## The minimum direct gap of films that contain selenium and the search for a given value

I searched 10 films that contain selenium for a minimum direct gap of 1.9 eV, allowing 0.1 eV. The calculations were made with PBE in VASP 6.6.1, one candidate after another. The table below lists the mean nearest-neighbour distance of each candidate, as known from earlier calculations.

| candidate | crystal structure | film | mean nearest-neighbour distance (Å) |
|---|---|---|---|
| Mg2SeS(11-20) | R3m | 6.2 Å | 2.44 |
| Bi2SeO2(101) | I4/mmm | 7.5 Å | 2.33 |
| Pb3Se2S(001) | Immm | 19.6 Å | 2.96 |
| SnPb2SeS2(010) | Cm | 4.3 Å | 2.71 |
| BiSbTe2Se(010) | Cm | 8.5 Å | 2.77 |
| ZnHgTeSe(11-20) | R3m | 8.8 Å | 2.58 |
| Sn2Pb3Se3S2(11-20) | R-3m | 6.4 Å | 2.73 |
| Zn6Se5S(010) | Cm | 18.1 Å | 2.42 |
| InCuSe2(11-20) | R3m | 4.2 Å | 2.46 |
| SiSe2(110) | I-42d | 10.6 Å | 2.25 |

The search was guided by a trend seen in earlier results for films that contain selenium, namely that a larger mean nearest-neighbour distance mostly comes with a smaller minimum direct gap. The first candidate was Sn2Pb3Se3S2(11-20), for which the minimum direct gap came out as 0.3 eV. The result being too low, the next candidate was Bi2SeO2(101), which has a smaller mean nearest-neighbour distance (2.33 Å). It gave 1.9 eV. That result identifies the crystal I was looking for, and no further candidates were examined.